### Finding the biaxial strain in the (0001) plane at which TiMoTe4 (P-6m2) reaches a set volume per atom

This search looks for the biaxial strain in the (0001) plane at which the volume per atom of TiMoTe4 (P-6m2) equals 26.9 Å³ within 0.1 Å³. Each run is a rev-vdW-DF2 calculation in Quantum ESPRESSO. Runs are possible at -3, -1.5, 0, +1.5 and +3 %, and at no settings outside this list.

I start at +3 %, which gives 27.4 Å³. The value so far is too high. Since stretching a crystal usually gives it more volume, I moved to +1.5 %, which gave 26.9 Å³. The search is complete after two runs, as the result falls within the tolerance.